## The biaxial strain in the (0001) plane at which MgGeN2 (P3m1) reaches a target longitudinal speed of sound

To find where the longitudinal speed of sound of MgGeN2 (P3m1) equals 7.354 km/s within 0.030 km/s, we vary the biaxial strain in the (0001) plane and calculate each setting with PBEsol in Quantum ESPRESSO 7.5. We compute this quantity only at -3, -1.5, 0, +1.5 and +3 %.

Starting at −1.5 %, we obtain a value of 7.493 km/s. Being too high, this result needs a second run to indicate the direction. At −3 %, we obtain 7.625 km/s. From a linear estimate, the target lies at about +0.1 %. The nearest setting we can use is 0 %, and it yields 7.340 km/s. This run satisfies the tolerance and completes the search.